The search asks which of 12 crystals that contain antimony has a bulk modulus of 21 GPa, within 2 GPa. The bulk modulus is calculated with MACE-MPA-0 in MACE, one candidate at a time. Earlier calculations supply the volume per atom of the candidates, and the table below gathers these values.

| candidate | structure | volume per atom (Å³) |
|---|---|---|
| AlIn4SbP4 | Cm | 26.88 |
| AlGa7Sb2N6 | Pm | 15.63 |
| GaIn2Sb3 | P3m1 | 34.01 |
| SrSbNO2 | I4/mcm | 13.68 |
| AlB3Sb2As2 | Pm | 18.53 |
| Al2InBSb2As2 | Pmm2 | 24.93 |
| Li2BiSbS4 | P4/mmm | 21.00 |
| Bi2Sb2Te5Se | Cm | 34.53 |
| Al3GaSbAs2P | Cm | 24.04 |
| AlGaInSb3 | P-4m2 | 31.81 |
| Ga2In2Sb3As | R3m | 31.35 |
| In4Sb3As | P-43m | 34.51 |

Among crystals that contain antimony, earlier results indicate that a larger volume per atom mostly goes with a lower bulk modulus, so the search was steered by the volume per atom of each candidate.

The first candidate is GaIn2Sb3, which gives 43 GPa.

Being above the target, this calls for a larger volume per atom. The next candidate is therefore Bi2Sb2Te5Se, whose volume per atom of 34.53 Å³ leads to 20 GPa.

This crystal is the one that was looked for, and the search stopped here.